The question is which biaxial strain in the (010) plane brings the band gap of Y2HfTiO7 (Cm) to 5.63 eV, within 0.01 eV. Calculations with HSE03 in VASP 6.6.1 answer it. Structure relaxation used a different method: PBE. The set of possible settings is limited to -3, -2, -1 and 0 %.

The first run, at −3 %, gives 5.51 eV. The first setting lay at the edge of the range. The resulting value was too low. The search could only continue in one direction. It continued with −1 %. The value there is 5.64 eV. The result lies within the tolerance. No further runs are needed. By interpolation, the setting for exactly 5.63 eV is about −1.15 %.